The task was to set the biaxial strain in the (001) plane so that MgZn2CdTe4 (Cm) had a minimum direct gap of 1.097 eV, within 0.004 eV. Calculations with PBE in GPAW 26.7.0 answered it. The available settings were 0, +0.75, +1.5 and +2.25 %. No others could be used.

A first run at +1.5 % came out at 1.040 eV. The value lay below the target. One run could not tell us which way to move. At +2.25 %, we got 0.976 eV. Fitting a straight line to the last two points gave about +0.83 %. At +0.75 %, the nearest available setting, the value was 1.095 eV. That met the tolerance. The search was over after three runs.